Here I determine, with PET-OMat-S calculations in UPET, the biaxial strain in the (010) plane at which Si2Ge7Sn3 (Cm) has a mean nearest-neighbour distance of 2.510 Å within 0.003 Å. The available settings are -2, -1, 0, +1 and +2 %, and I have no runs between them.

My first run is at 0 % and yields 2.522 Å. The last result was too high. Since stretching a crystal usually moves its atoms apart, the target lies toward −2 %, and that run gave 2.495 Å. From a straight line through the last two points, the target should lie at about −0.9 %. The closest setting I can use is −1 %, and it gives 2.508 Å. That is close enough to the target of 2.510 Å, and the search ends here.